The density of crystals that contain antimony and the search for a wanted value

This section follows a search among 10 crystals that contain antimony for a density of 7.0 g/cm³, within 0.1 g/cm³, in which the candidates are calculated one at a time with PET-OMAD-S in UPET.

The candidates are listed below together with their mean atomic mass, which is known already.

| candidate | structure | mean atomic mass (u) |
|---|---|---|
| Cd3SbP | Pmm2 | 97.99 |
| AlSb2P3 | I-4m2 | 60.57 |
| Mg3Sb2As2P2 | P-42m | 58.69 |
| AlBSbAs | Pmm2 | 58.62 |
| Al4GaSb5 | R3m | 78.65 |
| Sn3SbAs2 | Immm | 104.62 |
| AlGa7Sb2As6 | R3 | 75.51 |
| SrSb2O6 | P-31m | 47.46 |
| Bi4Sb | I4/mmm | 191.54 |
| In2BSb3 | I-4m2 | 100.95 |

Earlier results for crystals that contain antimony show that those with a higher mean atomic mass mostly have a higher density as well, and this guides the choice among the candidates.

A first calculation, for Cd3SbP, gives 6.2 g/cm³. Being too low, this points towards a higher mean atomic mass. The candidate Sn3SbAs2, with a mean atomic mass of 104.62 u, gives 7.0 g/cm³. This meets the target 7.0 g/cm³ within the tolerance, and the search among the crystals concludes after two runs.